Finding a target band gap among crystals that contain magnesium

Our goal is a band gap of 2.651 eV, within 0.100 eV, among 12 crystals that contain magnesium. We run r2SCAN in VASP on one candidate at a time. All structures used here were first relaxed with PBEsol.

The table below lists the mean atomic mass of each candidate, which is already known.

| candidate | structure | mean atomic mass (u) |
|---|---|---|
| MgCd2SeS2 | P3m1 | 65.37 |
| MgMnO3 | R-3 | 25.45 |
| Y2MgC2 | P-6m2 | 45.23 |
| MgO | R-3m | 20.15 |
| MgZnNi | Imma | 49.46 |
| MgCd4O5 | Cm | 55.39 |
| Mg2CdGe3O6 | Cm | 39.58 |
| Mg2SeS | R3m | 39.91 |
| MgCu7O8 | Pm | 37.32 |
| MgZnPt | Imma | 94.92 |
| Mg4InSb | R-3m | 55.63 |
| Mg3ZnS4 | P-6m2 | 33.32 |

We can use a trend from earlier results here. For crystals that contain magnesium, those with a higher mean atomic mass mostly have a smaller band gap. We start with MgO, which gives 4.888 eV. Since the result is too high, the next candidate should have a higher mean atomic mass. We take Y2MgC2 (45.23 u) and get 0.000 eV. Fitting a straight line to the last two results gives a mean atomic mass of about 31.63 u. The best match left is Mg3ZnS4 (33.32 u), which comes out at 2.219 eV. From a straight line through the last two results, the target should sit at a mean atomic mass of about 31.00 u. MgMnO3, with 25.45 u, is the nearest remaining candidate and gives 2.698 eV. This is the crystal we were looking for, so the search stops here.